Using r2SCAN in GPAW, we will calculate the defect formation energy of 8 point defects in crystals that contain oxygen one by one until we find one at 1.8 eV, allowing a deviation of 0.2 eV. From earlier calculations we already know the maximum shift of a host atom of each candidate. The table lists them.

| candidate | crystal structure | defect | max. shift of a host atom (Å) |
|---|---|---|---|
| ZrSO | P4/nmm | O interstitial, cell of 25 atoms | 0.49 |
| Au2O | Pn-3m | O vacancy, cell of 23 atoms | 0.37 |
| Si3SnO8 | Cmmm | Si vacancy (site 1 of 2), cell of 23 atoms | 0.26 |
| MgZn4O5 | Cm | H interstitial, cell of 31 atoms | 0.36 |
| WO3 | ReO3 type | Ar interstitial, cell of 33 atoms | 0.05 |
| BaO | rock salt | O vacancy, cell of 31 atoms | 0.11 |
| Si2GeSnO8 | Immm | O vacancy (next to 1 Ge, 1 Si and 1 Sn), cell of 35 atoms | 0.34 |
| Ta2O5 | Pbam | H interstitial, cell of 29 atoms | 0.40 |

Earlier results for point defects in crystals that contain oxygen show that those with a larger maximum shift of a host atom mostly have a lower defect formation energy. We can use this to guide the choice.

The first candidate is the O vacancy in BaO, and its defect formation energy comes out as 0.7 eV. Because the result is too low, we choose the Ar interstitial in WO3, whose maximum shift of a host atom of 0.05 Å is smaller. Its result is 2.0 eV. Here we have found the crystal we wanted, after two runs.